Among 10 crystals that contain molybdenum, we look for one with a mean nearest-neighbour distance of 2.7168 Å ± 0.0200 Å. Candidates are calculated one by one with PW91 in SIESTA.

Already known for every candidate is its mean atomic mass:

| candidate | structure | mean atomic mass (u) |
|---|---|---|
| Re2MoO9 | Cmmm | 51 |
| AgMo | Pmma | 102 |
| AlCoMo2 | F-43m | 69 |
| HfMoN | P3m1 | 96 |
| MoSi2 | I4/mmm | 51 |
| Ti4MoCN4 | R3m | 36 |
| IrMo | Pmma | 144 |
| NbNi6Mo | Pmm2 | 68 |
| W3Mo | Immm | 162 |
| HfMoCN | P3m1 | 75 |

In earlier results for crystals that contain molybdenum, mean atomic masses and mean nearest-neighbour distances mostly rise together. A higher mean atomic mass thus suggests a larger mean nearest-neighbour distance. First candidate: W3Mo, with 2.7538 Å. The value exceeds the target, so the choice moves to a lower mean atomic mass. IrMo (144 u) gives 2.7271 Å. The search is over: this is the crystal sought. Total: two runs.